At what pressure does HfO2 (Pca2_1) arrive at a band gap of 5.080 eV, give or take 0.007 eV? The search below answers this with r2SCAN calculations in VASP 6.6.1. Runs are available at 0, 2.5, 5, 7.5 and 10 GPa and at no other settings.

The search begins at 2.5 GPa, where the result is 4.965 eV. That is too low, but a single run does not reveal which way to go, so a second run follows at 5 GPa. It gives 4.999 eV. On a linear estimate, the target lies at about 11.0 GPa. The nearest setting that can be used is 10 GPa, and it gives 5.080 eV. With 5.080 eV at 10 GPa, the target is met, and the search ends after three runs.